## Selection of a crystal by minimum direct gap from crystals that contain germanium

Among 10 crystals that contain germanium, we search for one with a minimum direct gap of 2.0 eV, within 0.1 eV. Candidates are calculated one at a time with revPBE in SIESTA 5.4.2. All structures had been relaxed with PBE before these calculations. The candidates, with their known mean atomic mass:

```
candidate,structure,mean atomic mass (u)
Si3Ge3N8,Pm,30
HfGeO4,Cmmm,53
Si5Ge,P3m1,36
Ge2CO6,C222,28
Zr2HfGeO8,P-42m,47
SiGe4,C2/m,64
SiGeN2O,P2_1,29
Si2GeN4,Pm,26
SiGeO4,Cmmm,27
Zr3GeO8,Immm,40
```

In crystals that contain germanium, earlier results link a higher mean atomic mass mostly to a smaller minimum direct gap. This trend guides which candidate comes next. We start with SiGeO4, which gives 2.6 eV. Since the value exceeds the target, Si3Ge3N8 follows, with a higher mean atomic mass (30 u) and a result of 3.2 eV. With Si3Ge3N8, the result moved away from the target despite its mean atomic mass. The mean atomic mass is thus only a partial guide, and the search proceeds. To lower the result, Zr3GeO8 is chosen for its higher mean atomic mass of 40 u. It gives 2.0 eV. This lies within tolerance, so this crystal is the one sought.